# Screening crystals of three elements for a wanted maximum zone-centre phonon frequency without LO shift

This search covers 16 crystals of three elements and looks for a maximum zone-centre phonon frequency without LO shift of 170.9 cm⁻¹ within 20.0 cm⁻¹, using SevenNet-l3i5+D3(BJ) as implemented in SevenNet for one candidate after another.

Earlier calculations give the bulk modulus for each candidate, as listed below.

```
candidate         bulk modulus (GPa)
GaIn2Sb3 (Cc)                     42
Al2AsP (R3m)                      87
Hf3TiS8 (P2/m)                    45
Pb2I3Br (P3m1)                    13
Zn2PI (R3m)                       41
In2AsP (P-4m2)                    60
GeSeS (P3m1)                      37
HfSeS (P3m1)                      44
Na3SbTe4 (I-43m)                  14
Zn4CdS5 (R3m)                     73
Li2BiCl5 (I4/m)                   22
ScInO3 (R-3)                     166
GaIn4N5 (I-4)                    140
TiC3O8 (C2)                       68
Ge5SnN8 (R-3m)                   214
Zr2Hf3S10 (C2/m)                  44
```

To pick candidates we lean on earlier results for crystals of three elements: those with a higher bulk modulus mostly have a higher maximum zone-centre phonon frequency without LO shift. We begin with Li2BiCl5 and obtain 488.2 cm⁻¹. To bring the value down we choose a lower bulk modulus: Pb2I3Br has 13 GPa and gives 120.6 cm⁻¹. That is too low, so next we take a crystal with a higher bulk modulus: Na3SbTe4, whose bulk modulus is 14 GPa. It gives 168.2 cm⁻¹. This is within the tolerance, so the search ends with this crystal after three runs.